# Minimum direct gap of Rb2BrCl (P4/mmm) as a function of biaxial strain in the (001) plane

We search for the biaxial strain in the (001) plane that brings the minimum direct gap of Rb2BrCl (P4/mmm) to 4.06 eV within 0.01 eV, using PBEsol in VASP. Before these runs, PBE relaxes each crystal structure. The available runs cover -1.5, 0, +1.5 and +3 % and no settings in between.

Starting at 0 %, the result is 4.03 eV.

The value falls short of the target. A single run gives no direction, so we try +3 % next and get 3.92 eV.

The straight line through the two latest runs hits the target at about -0.8 %. We take -1.5 %, the nearest setting, and obtain 4.06 eV.

This is close enough to 4.06 eV to meet the tolerance, so no further runs follow.